Searching crystals that contain zinc for a target band gap

We look for a crystal among 9 crystals that contain zinc with a band gap of 4.91 eV. A result within 0.06 eV counts. Each candidate is calculated on its own with PBEsol in VASP.

Below is the known mean atomic mass for each candidate.

```
candidate,structure,mean atomic mass (u)
ZnBi3,Cu3Au type,173.1
MgZnBe5CdTe8,Cm,79.2
ZnS,P6_3/mmc,48.7
Mg3Zn5O8,Cm,33.0
ZnS,P3m1,48.7
ZnCd3Te4,Cm,114.1
K8MgZn7F24,P1,31.3
ZnCdTeSe,Pmn2_1,96.1
ZnCd7S8,P3m1,69.3
```

I used a trend from earlier results for crystals that contain zinc. In these, a higher mean atomic mass mostly comes with a smaller band gap. First we calculate ZnCd3Te4. It gives 0.70 eV. The value is too low, so the next crystal needs a lower mean atomic mass. We try K8MgZn7F24 (31.3 u) and get 4.95 eV. This is within the tolerance. So this crystal is the one, found after two runs.